The question was which of these 11 point defects in crystals that contain tellurium reaches a maximum gap near the Fermi level of 0.312 eV, give or take 0.020 eV. I worked through them one by one with PBEsol in SIESTA. For each candidate, the distance to the site's neighbours is known from calculations done before:

```
candidate    crystal structure                                                             defect  mean distance to neighbours (Å)
KLiTe                   P4/nmm  As-doped, −1% biaxial strain in the (001) plane, cell of 24 atoms                             2.71
ZnTe                    P6_222                                                           8.33% Bi                             2.69
Zn2Cd2TeSe3               P3m1                                                           12.5% Al                             2.53
ZnCdTe2                    R3m                                                              25% I                             2.91
Zn2TeS                    P3m1                                                           6.25% Al                             2.63
CdHg6Te5Se2                R3m                                                             20% Sb                             2.79
Pb2TeS                    R-3m                                                           14.3% As                             3.02
Ge2Sn2Te3Se                 Cm                                                           8.33% Br                             3.13
GeSb2Te2S2                   –                                                    12.5% Sn, sheet                             2.78
Cd2TeSe                  P-4m2                                          P-doped, cell of 32 atoms                             2.49
MnBi2Te4                     –                                                    12.5% Sn, sheet                             3.12
```

I chose with one rule in mind: for point defects in crystals that contain tellurium, earlier results show the distance to the site's neighbours and the maximum gap near the Fermi level mostly move in opposite directions, so a larger distance to the site's neighbours points to a smaller maximum gap near the Fermi level.

I began with Ge2Sn2Te3Se with 8.33% Br and found a maximum gap near the Fermi level of 0.250 eV. As the last result was too low, the search moved to a smaller distance to the site's neighbours and took MnBi2Te4 with 12.5% Sn (3.12 Å), giving 0.311 eV. So this is the crystal I was looking for, and I stopped after two runs.